How the density of CsKWF6 (F-43m) depends on biaxial strain in the (001) plane

For CsKWF6 (F-43m), I searched for the biaxial strain in the (001) plane that gives a density of 5.06 g/cm³, within 0.01 g/cm³. The runs used LDA in VASP. At the moment the only settings I can compute are -1.2, 0, +1.2 and +2.4 %.

The first run, at +1.2 %, gives 5.10 g/cm³. Right now the value is too high. Since stretching a crystal usually lowers its density, I moved to +2.4 %. The value there is 5.06 g/cm³. That result meets the target within the tolerance. No further runs are needed.